Which of 13 crystals that contain scandium has a volume per atom of 20.82 Å³, within 0.30 Å³? We calculate the volume per atom for one candidate at a time with PBEsol in VASP.

For guidance we use the mean atomic mass, which is known for all candidates:

| candidate | mean atomic mass (u) |
|---|---|
| ScNbSi4 (F222) | 41.70 |
| ScNbAl2Sb2 (Amm2) | 72.56 |
| Sc2AlN3 (C2/c) | 26.49 |
| LaSc2TiO6 (R32) | 37.27 |
| KScZr2O6 (I-42m) | 36.25 |
| LiScVS4 (P2/m) | 33.01 |
| YSc2In2N5 (I4/mmm) | 47.85 |
| Y2Sc2O (P4/mmm) | 56.74 |
| ScGaIn2As4 (P3m1) | 80.50 |
| LuScSiGeO7 (P1) | 39.33 |
| SrCaScTcO6 (F-43m) | 36.56 |
| ScZn4 (I4/mmm) | 61.30 |
| Sc2GeS4 (I-4m2) | 41.54 |

Among crystals that contain scandium, a higher mean atomic mass has mostly gone with a larger volume per atom in earlier results. The search uses this to choose candidates.

The first candidate is Sc2GeS4. Its volume per atom comes out as 19.92 Å³. The result falls short of the target. We pick a crystal with a higher mean atomic mass, ScNbSi4 at 41.70 u, and obtain 15.04 Å³. ScNbSi4 went the wrong way relative to the target. The mean atomic mass does not tell the whole story, so the search continues. Since the value is below the target, the next choice is Y2Sc2O, whose mean atomic mass is higher at 56.74 u. The result is 20.82 Å³. This is the crystal the search was looking for.